We search 15 crystals that contain selenium for a band gap of 2.440 eV, within 0.100 eV, calculating one candidate at a time with r2SCAN in VASP 6.6.1.

We already know the mean atomic mass of every candidate, so we list it here:

\begin{tabular}{lr}
\hline
candidate & mean atomic mass (u) \\
\hline
Be3CdSe4 (P-43m) & 56.92 \\
In2CdSe2S2 (C2) & 80.59 \\
Mg2Zn2SeS3 (P3m1) & 44.32 \\
Mg2SeS (I-42d) & 39.91 \\
ReWMoSe9 (P3m1) & 98.06 \\
Ca2TeSe (R3m) & 71.68 \\
Al2Cu2TeSeS2 (P1) & 56.47 \\
CsLuSeS (P2\_1/m) & 104.73 \\
Al2Se3 (R3) & 58.18 \\
CuSbSe2 (R3m) & 85.81 \\
Pb4TeSe2S (Pmmm) & 143.30 \\
Cd4Te3Se (I-42m) & 113.93 \\
MgSe2 (R-3m) & 60.75 \\
Cd4Te3Se (Pmm2) & 113.93 \\
Ag2Se (Pn-3m) & 98.24 \\
\hline
\end{tabular}

Earlier results for crystals that contain selenium show that those with a higher mean atomic mass mostly have a smaller band gap. We use that to pick which candidate to try.

1. We start with Ag2Se, and its band gap comes out at 1.716 eV.
2. That lands too low. We choose CuSbSe2, which has a lower mean atomic mass of 85.81 u, and get 0.000 eV.
3. Here CuSbSe2 pulls us away from the target, contrary to what mean atomic mass suggests. So mean atomic mass is not all that matters, and we continue. Since we're below the target, we try Mg2SeS, with its lower mean atomic mass of 39.91 u. It gives 3.643 eV.
4. A straight line through the last two results puts the target at a mean atomic mass of about 55.07 u. Of the crystals left, Al2Cu2TeSeS2 comes nearest, at 56.47 u, and gives 1.668 eV.
5. Fitting a straight line to the last two results, we land at a mean atomic mass of roughly 50.00 u. Among those left, Mg2Zn2SeS3 is closest with 44.32 u, and it gives 2.436 eV.

This crystal meets 2.440 eV, and we need to look no further.